Calculations with the unnamed code at the HSE06 level are used to find the share of Bi replaced by Sb at which Bi2TeO2 (I4/mmm) has a lattice parameter a of 3.9688 Å ± 0.0020 Å. The permitted settings are 0, 5.56, 10 and 25 %. No other values can be requested.

The first run, at 10 %, gives 3.9565 Å.

Too low. To find the direction, the next run is made at 5.56 %, giving 3.9618 Å.

The previous step was too small. Going further, to 0 %, gives 3.9680 Å.

The result matches 3.9688 Å within the tolerance. The search ends after three runs.